One candidate at a time, the band gap is calculated with r2SCAN in VASP 6.6.1 until one of 16 crystals that contain oxygen gives 4.31 eV within 0.20 eV.

Earlier calculations give the following mean nearest-neighbour distance for the candidates.

```json
[
  {"candidate": "MgSnO3 (R32)", "mean nearest-neighbour distance (Å)": 2.04},
  {"candidate": "CuRh2O4 (spinel)", "mean nearest-neighbour distance (Å)": 2.02},
  {"candidate": "NaHfTiBiO6 (F-43m)", "mean nearest-neighbour distance (Å)": 2.12},
  {"candidate": "Ga6O (R-3m)", "mean nearest-neighbour distance (Å)": 2.10},
  {"candidate": "BaLi2O2 (I4_1/amd)", "mean nearest-neighbour distance (Å)": 1.98},
  {"candidate": "MnZnSb2O7 (C2)", "mean nearest-neighbour distance (Å)": 1.93},
  {"candidate": "TaBi2SbO8 (Pmmm)", "mean nearest-neighbour distance (Å)": 2.04},
  {"candidate": "Sr3Mn2O5 (Immm)", "mean nearest-neighbour distance (Å)": 2.13},
  {"candidate": "Zn2CdHg3O6 (P3m1)", "mean nearest-neighbour distance (Å)": 2.08},
  {"candidate": "LaYH6O6 (P-6)", "mean nearest-neighbour distance (Å)": 1.18},
  {"candidate": "LiNbO2 (P6_3/mmc)", "mean nearest-neighbour distance (Å)": 2.12},
  {"candidate": "Hf2NbVO8 (I-4)", "mean nearest-neighbour distance (Å)": 1.95},
  {"candidate": "VGaO4 (P2/c)", "mean nearest-neighbour distance (Å)": 1.81},
  {"candidate": "SnPbB2O6 (R-3)", "mean nearest-neighbour distance (Å)": 1.57},
  {"candidate": "Y2O3 (P4_2/mcm)", "mean nearest-neighbour distance (Å)": 2.24},
  {"candidate": "MgVSbO6 (Cm)", "mean nearest-neighbour distance (Å)": 1.84}
]
```

The choice of candidate relies on earlier results for crystals that contain oxygen, in which a larger mean nearest-neighbour distance mostly came with a smaller band gap. Run 1: LiNbO2. Result 1.84 eV. Since the value is below the target, SnPbB2O6 follows, with its smaller mean nearest-neighbour distance of 1.57 Å. It gives 4.03 eV. Being below the target, this result points to a crystal with a smaller mean nearest-neighbour distance. LaYH6O6, whose mean nearest-neighbour distance is 1.18 Å, gives 4.28 eV. That matches the target within tolerance. The search ends with this crystal.